### Adjusting strain along [100] under uniaxial stress to reach a target volume per atom in Cs2Pt3Se2S2 (Fmm2)

At which strain along [100] under uniaxial stress does Cs2Pt3Se2S2 (Fmm2) have a volume per atom of 27.59 Å³, to within 0.02 Å³? Calculations with PBEsol in the unnamed code are used to answer this. For now, the runs are limited to the settings -3, -1.5, 0, +1.5 and +3 %.

A first run at +3 % comes out at 27.72 Å³. So far the result is too high. It is known that stretching a crystal usually gives it more volume. Following this, the search moves to 0 % and obtains 27.48 Å³. The linear estimate through the last two points is about +1.4 %. At +1.5 %, the nearest setting available, the result is 27.59 Å³. That is close enough to 27.59 Å³, and the search stops after three runs.